### Ga3In3As5N (Pm): density controlled by strain along [001] under uniaxial stress

Calculations with PET-OMat-S, carried out in UPET 0.3.1, are used to find the strain along [001] under uniaxial stress that brings the density of Ga3In3As5N (Pm) to 5.364 g/cm³, within 0.005 g/cm³. Runs exist for -1.6, -0.8, 0, +0.8 and +1.6 % only.

The first run, at 0 %, gives 5.418 g/cm³. So far the result is too high, and stretching a crystal usually lowers its density. The search therefore moves to +1.6 %, which gives 5.365 g/cm³. That result meets the target of 5.364 g/cm³ within the tolerance, so no further runs are needed.